**Determination of the strain along [100] under uniaxial stress at which BaSrTi2O6 (Cm) attains a specified transverse strain**

The task is to find the strain along [100] under uniaxial stress at which BaSrTi2O6 (Cm) has a transverse strain of 0.177 %, to within 0.030 %. The answer is sought through PET-MAD-S 1.6 calculations in UPET. The settings open to calculation are restricted to -1, -0.5, +0.5 and +1 %.

Starting at +0.5 %, one obtains −0.112 %. The value so far is too low. Since a crystal that is stretched in one direction usually shrinks across it, the next setting is −1 %, which gives 0.307 %. Drawing a straight line through the two latest results gives roughly −0.53 %. The run is made at −0.5 %, the nearest available, and returns 0.162 %. The result meets the target within the tolerance, and the search stops here, after three runs.